Locating a chosen elastic constant C33 among crystals of space group P4/mmm

The search concerns 16 crystals of space group P4/mmm, and the goal is an elastic constant C33 of 82.61 GPa, within 10.00 GPa. With SevenNet-l3i5 in SevenNet, the candidates are calculated one at a time. As a starting point, the volume per atom of each candidate is taken from earlier calculations and shown in the table.

```
candidate   volume per atom (Å³)
CsLaSb2O7                  16.39
RbKZn2F6                   14.36
Mg2ZrHfO6                  13.81
Co5Si3Ge2                  11.46
Cs2TaNbO6                  14.37
TaVC2                      10.39
TiAlCo2                    12.46
Ti2CuPt                    15.22
NbGaPb2O6                  13.18
Co2NiRu3                   12.07
La2AlFeO6                  11.57
Cd2SeS                     22.37
Al5Co2Cu3                  12.80
Mn6GeSn                    13.54
Ba2SrZr3O9                 15.20
Co2Ni5Pt                   11.48
```

In the search that follows, one guide is the trend seen earlier for crystals of space group P4/mmm: where the volume per atom is larger, the elastic constant C33 is mostly lower.

The search starts with Al5Co2Cu3. Its elastic constant C33 is 140.71 GPa.

This is too high, so a crystal with a larger volume per atom comes next: Mg2ZrHfO6, with 13.81 Å³. It gives 332.22 GPa.

Contrary to the rule of thumb, Mg2ZrHfO6 lies further from the target than the previous candidate. The volume per atom alone does not decide the outcome, and the search goes on. Since the value exceeds the target, the search moves to CsLaSb2O7, whose volume per atom of 16.39 Å³ is larger. Its result is 88.14 GPa.

The crystal sought is therefore this one, found within the tolerance of the target after three runs.